We search for the thickness of a film with (110) faces that sets the work function of AlRh (CsCl type) to 5.066 eV within 0.004 eV. Each run uses optB86b-vdW in VASP. The geometries come from an earlier relaxation with PBE. Calculations are available only at 4.2, 8.5, 12.7 and 17 Å.

The first run, at 17 Å, gives 5.080 eV. At the edge of the available range, the first setting gives a value above the target. The search is thus restricted to one side. Setting 8.5 Å is tried next and yields 4.997 eV. The target lies between the results at 8.5 Å and 17 Å, so the next run is at 12.7 Å, between the two. It gives 5.069 eV. With this result inside the tolerance, the search stops.

All runs are listed below in the order in which they were made.

```
thickness (Å)  work function (eV)
17                          5.080
8.5                         4.997
12.7                        5.069
```